The question was at which pressure the band gap of CaCO3 (R-3c) reached 5.826 eV, within 0.005 eV. I answered it with calculations using SCAN in GPAW. Before these runs, the structures had already been relaxed with r2SCAN. I was limited to runs at 0, 2.5, 5 and 7.5 GPa, so no intermediate settings were tried.

The starting point was 0 GPa, and the run there gave 5.753 eV.
The result from the first run, made at an end setting, was too low. Because no setting existed past that end, the search could only continue in one direction, and 2.5 GPa gave 5.798 eV.
From a linear estimate based on the last two runs, the target lay at about 4.1 GPa. I used 5 GPa, the nearest setting available, and got 5.829 eV.
That matched the target of 5.826 eV within the tolerance, so I stopped.